## Which of the crystals of three elements has the target shear modulus?

Among 14 crystals of three elements, we want one whose shear modulus comes to 82 GPa, within 6 GPa. Calculations run one candidate at a time with PET-OMAD-S in UPET. Earlier calculations give the volume per atom of each candidate, listed below.

| candidate | structure | volume per atom (Å³) |
|---|---|---|
| Nb3CN2 | P6_322 | 10.6 |
| Zn3HgTe4 | P-43m | 29.6 |
| GaCdCu | Pmmm | 17.6 |
| HfVSi4 | Amm2 | 14.3 |
| Zn7Te6Se | R-3m | 22.0 |
| RuWN | P4/nmm | 11.4 |
| In4As3P | P-43m | 27.5 |
| Li2MgCd | F-43m | 18.7 |
| YGa2Pd | Cmmm | 19.0 |
| PtSnO4 | P2/m | 11.5 |
| TaNbC2 | P-3m1 | 11.4 |
| Al3As2N | Cmc2_1 | 17.6 |
| Ge3Sn3N8 | P-6 | 14.1 |
| Zr2HfN3 | P-3m1 | 11.6 |

Earlier results for crystals of three elements show that those with a larger volume per atom mostly have a lower shear modulus, which helps choose where to look next.

We start with TaNbC2, which gives a shear modulus of 163 GPa.

The value lies above the target, and YGa2Pd, whose volume per atom of 19.0 Å³ is larger, is tried next. The result is 32 GPa.

That is too low, so a crystal with a smaller volume per atom is next: Ge3Sn3N8, whose volume per atom is 14.1 Å³. It gives 51 GPa.

Too low a value calls for a smaller volume per atom. The candidate PtSnO4, with 11.5 Å³, is calculated next and gives 86 GPa.

That fits the target of 82 GPa, so this crystal is the answer.